Here I looked for the biaxial strain in the (001) plane that gives CaSe (rock salt) a bulk modulus of 48.36 GPa, allowing a deviation of 0.60 GPa. All runs used PBEsol in Quantum ESPRESSO. Keep in mind that we can only run the calculations at -1.2, 0, +1.2 and +2.4 %, so the answer has to be one of those settings.

A first run at 0 % gives 52.48 GPa.

This is above the target. With only one point it is not clear in which direction to move, so I tried -1.2 % next, which gives 56.91 GPa.

A linear estimate from the last two runs suggests +1.1 %. I ran the nearest available setting, +1.2 %, and got 48.16 GPa.

That is close enough to 48.36 GPa, so no further runs were needed.